For MgGeN2 (Pna2_1), I searched for the share of Ge replaced by Si that brings the density to 3.233 g/cm³ ± 0.070 g/cm³. All runs used LDA in VASP. Calculations can be carried out at 0, 25, 50, 75 and 100 % and at no other setting.

Starting point: 25 %, result 4.208 g/cm³.

With the value too high and only one run done, I chose 0 % as a probe. It gave 4.509 g/cm³.

Since the value moved away from the target, I went to 50 % on the opposite side and obtained 3.889 g/cm³.

The last step went the right way but not far enough, so I ran 100 % next. It gave 3.197 g/cm³.

The result lies within the tolerance of the target, so no further runs are needed.

By interpolation between the runs, the value would equal 3.233 g/cm³ at about 97.4 %.

All of the runs above are summarized in the following table, in chronological order.

| share replaced (%) | density (g/cm³) |
|---|---|
| 25 | 4.208 |
| 0 | 4.509 |
| 50 | 3.889 |
| 100 | 3.197 |